Setting the pressure to reach a wanted density for Ta5Al2C3 (R-3m)

The task: find the pressure at which Ta5Al2C3 (R-3m) has a density of 12.9 g/cm³, give or take 0.1 g/cm³. Each trial is an r2SCAN calculation run in VASP 6.6.1. Keep in mind that results can be obtained for 0, 4, 8 and 16 GPa only, so those are the settings we can check.

The first run, at 0 GPa, gives 12.1 g/cm³. The current value is too low, and pressure raises the density. Both together point to 8 GPa as the next setting. Running it gives 12.5 g/cm³. The last two runs define a straight line that meets the target at around 16.0 GPa. At 16 GPa, the closest setting, we get 12.9 g/cm³. This meets the target of 12.9 g/cm³ within the tolerance, which took three runs in all.